**Target strain normal to the plane for TaNbAl6 (P4/mmm): search over biaxial strain in the (001) plane**

For TaNbAl6 (P4/mmm), the biaxial strain in the (001) plane is varied until the strain normal to the plane comes to -0.30 % within 0.04 %. Runs use MACE with MACE-MPA-0. Each run must use one of the following settings: -1, -0.5, +0.5 and +1 %.

A first run at -1 % yields 0.40 %.

So far the value is too high. Given that a crystal that is stretched in a plane usually gets thinner across it, +0.5 % is run next and produces -0.20 %.

Since the last step fell short, the next run goes on to +1 % and gives -0.41 %.

The results for +0.5 % and +1 % bracket -0.30 %, and no setting lies between them. Both miss the tolerance. +0.5 % is the closer, at -0.20 %. A straight line through the two results crosses the target at about +0.74 %.